# Setting the biaxial strain in the (001) plane to obtain a target density for Cr2CoO4 (spinel)

In this exercise we ask at which biaxial strain in the (001) plane the density of Cr2CoO4 (spinel) reaches 5.053 g/cm³, within 0.005 g/cm³. We answer the question with MACE-MPA-0 calculations in MACE. You are limited to the settings -2.4, -1.6, -0.8 and 0 %, and no runs can be made at values in between.

At 0 %, where we start, the calculation gives 5.018 g/cm³. Our current result is too low, and we know that stretching a crystal usually lowers its density. This tells us which side of the range to search, and the next run, with -1.6 %, gives 5.089 g/cm³. A straight line through the last two runs reaches the target at about -0.79 %. The nearest available setting is -0.8 %, and it gives 5.053 g/cm³. Since the value now falls within the tolerance, no further runs are needed, and the search finishes after three runs.